Ionisation energy across films with (11-20) faces: a screening study

One candidate at a time, the ionisation energy of 12 films with (11-20) faces is calculated with rSCAN in VASP 6.6.1 until one lies within 0.06 eV of 5.10 eV. Before these calculations, all structures were relaxed with PBEsol.

From earlier calculations, the band gaps of the candidates are as follows.

| candidate | crystal structure | film | band gap (eV) |
|---|---|---|---|
| Sn2PbTe2Se(11-20) | P3m1 | 8.8 Å | 0.8 |
| BiSb(11-20) | R3m | 8.9 Å | 0.2 |
| CaPbS2(11-20) | R-3m | 8.1 Å | 2.1 |
| GaInN2(11-20) | – | 8 Å, In at the surface | 1.0 |
| HgS(11-20) | wurtzite | 8.3 Å | 1.2 |
| ZnHgSeS(11-20) | P3m1 | 4.0 Å | 2.2 |
| TlBiS2(11-20) | R-3m | 4.1 Å | 2.2 |
| GaAlN2(11-20) | R-3m | 7.3 Å | 0.2 |
| LiAlO2(11-20) | R-3m | 8.4 Å | 4.1 |
| AlGaSbP(11-20) | R3m | 8.2 Å | 1.1 |
| Ga3In2P5(11-20) | R3m | 7.9 Å | 1.5 |
| AlGaSbAs(11-20) | R3m | 12.6 Å | 0.9 |

Earlier results for films with (11-20) faces show that those with a larger band gap mostly have a higher ionisation energy, and this guides the choice.

For GaAlN2(11-20), the first candidate, the ionisation energy comes out as 4.83 eV. This is too low, so a crystal with a larger band gap is next: Sn2PbTe2Se(11-20), with 0.8 eV. It gives 4.71 eV. With Sn2PbTe2Se(11-20), the result moves away from the target, so the band gap cannot be all that matters. The search proceeds. With the result too low, Ga3In2P5(11-20) is chosen for its larger band gap of 1.5 eV. It yields 5.61 eV. According to a straight line through the last two points, a band gap of about 1.1 eV should meet the target. The closest remaining choice, AlGaSbP(11-20) at 1.1 eV, gives 5.29 eV. A straight line through the last two results puts the target at a band gap of about 0.9 eV. Of those left, AlGaSbAs(11-20) comes nearest (0.9 eV), and it gives 5.09 eV. After five runs, AlGaSbAs(11-20) reaches 5.09 eV and so meets the target of 5.10 eV.